For Si2SnO6 (C2), we search for the biaxial strain in the (010) plane that yields a strain normal to the plane of -0.39 %, allowing a deviation of 0.07 %. Each trial is a calculation with MACE-MPA-0 in MACE. A run is possible at each of -2.4, -1.2, +1.2 and +2.4 %, and these are the only settings we can use.

At -1.2 %, the initial run gives a value of 0.40 %.

The result up to this point is too high. It is known that a crystal that is stretched in a plane usually gets thinner across it, so the setting has to be shifted accordingly, and with +2.4 % the calculation gives -0.65 %.

The linear estimate based on the two most recent runs is about +1.5 %. Since +1.2 % is the nearest setting available, we calculate there and find -0.35 %.

This meets the target of -0.39 % within the tolerance, and so the search is finished.

The following table brings together all of these runs and keeps them in the order in which they were made.

| strain (%) | normal strain (%) |
|---|---|
| -1.2 | 0.40 |
| 2.4 | -0.65 |
| 1.2 | -0.35 |